The question here is which of 10 crystals of space group P3m1 has a degree of spin polarisation near the Fermi level of 12.84 %, within 2.00 %. We calculate the degree of spin polarisation near the Fermi level one candidate at a time, with r2SCAN+rVV10 in VASP 6.6.1. The geometries going into these calculations come from a prior relaxation with PBEsol.

To guide the choice, here is the known mean atomic mass of each candidate.

```
candidate   mean atomic mass (u)
Co5Ni4Pd                    63.6
CoRu                        80.0
MnWAsP                      86.2
MnFe2PtGe2                  84.5
CoIrMo2                    110.8
Co5Ni4Ag                    63.7
Co3NiSiPb                   78.5
NiPdPt                     120.1
Mn2AsCl                     55.1
CoRh                        80.9
```

Among crystals of space group P3m1, a higher mean atomic mass has mostly gone with a lower degree of spin polarisation near the Fermi level in earlier results, and the search uses this to choose candidates.

For MnFe2PtGe2, the first candidate, we get 31.12 %. The result is above the target. Next is MnWAsP, whose mean atomic mass is higher at 86.2 u, and it comes out at 13.35 %. The result of 13.35 % for MnWAsP is within tolerance, and the search ends here after two runs.